The target is a mean nearest-neighbour distance of 2.3688 Å for ZrHfCo4Si4 (Cmmm), within 0.0008 Å. We calculate with PBE in CP2K to locate the strain along [010] under uniaxial stress that gives it. Runs are available at -3, -1.5, 0, +1.5 and +3 % and at no other setting.

The first run, at -1.5 %, gives 2.3650 Å.
It is known that stretching a crystal usually moves its atoms apart. As the present result is too low, the search continues with 0 % and finds 2.3690 Å.
This meets the target: at 0 %, the value is 2.3690 Å, after two runs in total.